### Search over biaxial strain in the (0001) plane for a target in-plane stress in Ti3NbC4 (R-3m)

We looked for the biaxial strain in the (0001) plane at which Ti3NbC4 (R-3m) has an in-plane stress of −12.206 GPa, to within 1.000 GPa, using MACE-MPA-0 in MACE. Only the settings -2, -1, +1 and +2 % were available for the runs.

A first run was made at −1 % and gave −5.840 GPa.

Because more stretching needs more tensile stress and the last result was too high, the next setting followed directly: −2 %. Its run gave −12.181 GPa.

This was within the tolerance, so the search ended after two runs.